This section searches 8 crystals that contain bismuth for one with a band gap of 2.165 eV, within 0.090 eV, calculating one candidate at a time with PBE+D3 in Quantum ESPRESSO 7.5.

From earlier calculations, the volume per atom of every candidate is already known, as listed below.

```
candidate,volume per atom (Å³)
BiI2 (I4/mmm),35.29
BiPO4 (Cmcm),13.60
MgBi2 (P6/mmm),29.94
Bi2Te3 (R-3m),34.50
Ca3BiN (Pm-3m),22.93
InBi (rock salt),30.88
BiPSe4 (Cmcm),29.58
AgBi2 (P6/mmm),27.94
```

For crystals that contain bismuth, earlier results point to a trend: a larger volume per atom mostly comes with a smaller band gap. The choice of candidates follows it.

The first candidate is MgBi2, with a band gap of 0.000 eV. The next candidate, Ca3BiN, has a smaller volume per atom (22.93 Å³), as the last result was too low. It gives 0.347 eV. This is too low, so a crystal with a smaller volume per atom comes next: BiPO4, whose volume per atom is 13.60 Å³. It gives 3.813 eV. After three runs, the search ends without a match. The results and the guiding rule place the volume per atom of the wanted crystal between 13.60 Å³ and 22.93 Å³, but no candidate not yet tried lies in that interval. Closest result: BiPO4, with 3.813 eV.